Matching a wanted maximum zone-centre phonon frequency without LO shift within crystals that contain aluminium

Target: a maximum zone-centre phonon frequency without LO shift of 440.26 cm⁻¹ within 20.00 cm⁻¹, among 10 crystals that contain aluminium. Each candidate is calculated in turn with LDA in VASP. The mean atomic mass of each candidate is already known:

\begin{tabular}{lrr}
\hline
candidate & structure & mean atomic mass (u) \\
\hline
Al3SbAsP & Imm2 & 51.43 \\
SrAl2Ag2 & I4/mmm & 71.46 \\
TaAlO4 & Cmmm & 45.32 \\
NaAlO2 & R-3m & 20.49 \\
AlIn3O6 & R3 & 46.74 \\
ScAl3C3 & P6\_3/mmc & 23.13 \\
Al2PN & R3m & 24.74 \\
Al3PN2 & Imm2 & 23.32 \\
AlAgTe2 & I-42d & 97.51 \\
Al2Ga3As2P3 & R3m & 50.59 \\
\hline
\end{tabular}

In earlier results for crystals that contain aluminium, the maximum zone-centre phonon frequency without LO shift is mostly lower where the mean atomic mass is higher. Candidates are chosen accordingly.

The first candidate is Al2PN, with a maximum zone-centre phonon frequency without LO shift of 654.45 cm⁻¹.

This is too high, so a crystal with a higher mean atomic mass comes next: Al3SbAsP, with 51.43 u. It gives 404.59 cm⁻¹.

By a straight line through the last two results, the target lies at a mean atomic mass of about 47.62 u. AlIn3O6 (46.74 u) is nearest and yields 646.31 cm⁻¹.

A straight line through the last two results puts the target at a mean atomic mass of about 50.74 u. Of those left, Al2Ga3As2P3 comes nearest (50.59 u) and gives 450.10 cm⁻¹.

The value falls inside the tolerance, so the search stops with this crystal.